Which of the 8 crystals of space group Pmmn has a minimum direct gap of 4.941 eV, to within 0.100 eV? The minimum direct gap is calculated for one candidate at a time with GLLB-SC in GPAW 26.7.0. The geometries used here were obtained from an earlier relaxation with PBEsol.

The candidates, with their known values of mean atomic mass, are as follows.

```
candidate  mean atomic mass (u)
V2O5                      25.98
MgZnO2                    30.42
MgPbS2                    73.91
CdPbS2                    95.93
Ta2O5                     63.13
ZnPbS2                    84.17
Nb2O5                     37.97
ZrHfO4                    55.62
```

The choice of candidate is guided by earlier results for crystals of space group Pmmn: in these, the mean atomic mass and minimum direct gap mostly move in opposite directions, so a higher mean atomic mass points to a smaller minimum direct gap.

We begin with Nb2O5, which gives 5.094 eV. Too high. The next choice is ZrHfO4, whose mean atomic mass of 55.62 u is higher, and it yields 7.378 eV. The rule of thumb fails for ZrHfO4, whose result lies further from the target. The mean atomic mass alone does not decide the outcome, and the search carries on. Since the value is too high, ZnPbS2 is tried next because of its higher mean atomic mass of 84.17 u. Its result is 1.556 eV. From the last two results, a linear estimate places the target at about 67.57 u in mean atomic mass. Among those left, Ta2O5 is nearest, with 63.13 u, and returns 4.973 eV. That matches the target within the tolerance, and the search stops.